**Which of the crystals that contain carbon reaches a chosen Young's modulus**

Among 8 crystals that contain carbon, we seek a Young's modulus of 128.6 GPa, allowing a deviation of 10.0 GPa. Calculations with MACE-MPA-0 in MACE proceed one candidate at a time. Previous calculations provide the volume per atom of all candidates, and the following table summarizes them.

```
candidate   structure  volume per atom (Å³)
TaNbSiC          Pmm2                14.532
HfTaC2           P2/m                11.757
Ta2Nb4C3N3         Pm                11.305
TaVMoC3          P3m1                10.297
Zr3CN2         P6_322                12.503
Cr2Mo2CN3       P-3m1                 9.316
CrMoC2          P-3m1                 9.484
NbSi2C3        Cmc2_1                11.674
```

The choice of the next candidate follows a trend seen in earlier results for crystals that contain carbon: a larger volume per atom mostly comes with a lower Young's modulus. A first calculation, for Zr3CN2, returns 344.9 GPa. This result is too high, so we turn to a crystal with a larger volume per atom: TaNbSiC, whose volume per atom is 14.532 Å³. It gives 129.6 GPa. The result meets the target of 128.6 GPa, so this crystal is the one sought.